Problem: which of 10 crystals that contain sulfur has a bulk modulus of 67.7 GPa, within 1.0 GPa? The bulk modulus is calculated with HSE06 in VASP 6.6.1, one candidate at a time. For each candidate, the mean nearest-neighbour distance is already available from previous calculations:

```
candidate	mean nearest-neighbour distance (Å)
Be4SO3 (P-43m)	1.747
Cd2TeS (I-42d)	2.634
AlCdPS (R3m)	2.371
InCdPS (R3m)	2.537
AgGaS2 (P3m1)	2.445
Mg4TeS3 (Cm)	2.492
AlCd2AgS4 (I-42m)	2.372
ScCdPS (R3m)	2.505
Mg2TeS (Cm)	2.546
ScCuS2 (R-3m)	2.253
```

Earlier results for crystals that contain sulfur show that those with a larger mean nearest-neighbour distance mostly have a lower bulk modulus. This guides the choice of the next candidate. ScCdPS is calculated first and gives 62.5 GPa. Too low. Next is a crystal with a smaller mean nearest-neighbour distance, namely Mg4TeS3 (2.492 Å), which gives 51.7 GPa. Against expectation, Mg4TeS3 moved the result away from the target. The mean nearest-neighbour distance alone does not determine the outcome. The search goes on. Since the value is below the target, we move to a smaller mean nearest-neighbour distance and take AlCd2AgS4, whose mean nearest-neighbour distance is 2.372 Å. The result is 62.3 GPa. A straight line through the last two results puts the target at a mean nearest-neighbour distance of about 2.311 Å. Of the remaining candidates, ScCuS2 comes nearest (2.253 Å). It gives 68.2 GPa. This is the crystal that was looked for. The search took four runs.